The aim of this search is to identify, among 14 crystals that contain caesium, one whose mean nearest-neighbour distance equals 3.523 Å to within 0.050 Å. Each candidate was calculated individually with SIESTA at the PBE level. The candidates and their known mean atomic mass are as follows.

```json
[
  {"candidate": "Cs2GaTlF6 (Fm-3m)", "mean atomic mass (u)": 65.39},
  {"candidate": "Cs2RbInF6 (Fm-3m)", "mean atomic mass (u)": 58.01},
  {"candidate": "Cs2Pb2Br3Cl3 (P-4m2)", "mean atomic mass (u)": 102.63},
  {"candidate": "CsNaCl2 (Cmcm)", "mean atomic mass (u)": 56.70},
  {"candidate": "Cs2SnPbICl5 (Pmmm)", "mean atomic mass (u)": 89.59},
  {"candidate": "CsPbBr3 (I4/mcm)", "mean atomic mass (u)": 115.96},
  {"candidate": "CsLaIrO4 (I4mm)", "mean atomic mass (u)": 75.43},
  {"candidate": "CsYSO (Pmm2)", "mean atomic mass (u)": 67.47},
  {"candidate": "CsYCdTe2Se (Cmcm)", "mean atomic mass (u)": 111.40},
  {"candidate": "CsNaCd8As6 (Pmmm)", "mean atomic mass (u)": 94.04},
  {"candidate": "Cs2SrV4O12 (P4/mmm)", "mean atomic mass (u)": 39.43},
  {"candidate": "CsRb4Ca2As3 (I4/mmm)", "mean atomic mass (u)": 77.97},
  {"candidate": "Cs3RbCl4 (I4/mmm)", "mean atomic mass (u)": 78.25},
  {"candidate": "Cs2SeBr6 (Fm-3m)", "mean atomic mass (u)": 91.58}
]
```

Earlier results for crystals that contain caesium show that those with a higher mean atomic mass mostly have a larger mean nearest-neighbour distance, and this trend was used to guide the choice of candidates. The calculation for CsRb4Ca2As3, the first candidate, gives 3.429 Å. Being below the target, this result points to a higher mean atomic mass. Cs3RbCl4, with 78.25 u, was therefore calculated next and gives 3.522 Å. The search thus ends with this crystal, whose value agrees with the target of 3.523 Å within the tolerance.